The question for Al6As5P (Pm) is which share of As replaced by Sb gives a lattice parameter b of 3.9918 Å within 0.0100 Å. Runs with PBEsol in VASP 6.6.1 settle it. The available runs cover 0, 40, 60, 80 and 100 % and no other settings.

We start at 60 % and obtain 4.1642 Å. This is too high, and one run does not show which way to go. A second run at 40 % gives 4.1076 Å. Since the last step fell short, we go on to 0 %, which returns 3.9947 Å. The result is close enough to 3.9918 Å, and no further runs are needed.